Task: among 9 crystals of space group Pm-3n, find one with a density of 6.8 g/cm³ ± 0.2 g/cm³. Each candidate is calculated separately with SevenNet-l3i5 in SevenNet.

The table gives the known mean atomic mass of every candidate.

\begin{tabular}{lr}
\hline
candidate & mean atomic mass (u) \\
\hline
Nb3Ga & 87 \\
Cr3Ga & 56 \\
Nb3Sb & 100 \\
V3Pt & 87 \\
Nb3Ir & 118 \\
V3Sn & 68 \\
VSi3 & 34 \\
ReW3 & 184 \\
VGe3 & 67 \\
\hline
\end{tabular}

Among crystals of space group Pm-3n, a higher mean atomic mass has mostly gone with a higher density in earlier results, and the search uses this.

First run: V3Sn, giving 7.4 g/cm³. The value exceeds the target, so the next candidate has a lower mean atomic mass. VGe3, at 67 u, gives 6.8 g/cm³. This is the crystal that was looked for. Total: two runs.